The task is to find the pressure at which Ba2SnPbO6 (P4/mmm) has a lattice parameter a of 4.13 Å, within 0.01 Å, using PBEsol in VASP. The choice is limited to 0, 4, 8 and 12 GPa, since runs are possible only there.

Starting at 0 GPa, the value is 4.20 Å. So far the result is too high, and pressure usually shortens the lattice parameters. The search therefore continues with 8 GPa, giving 4.13 Å. At 8 GPa, with 4.13 Å, the target of 4.13 Å is met after two runs.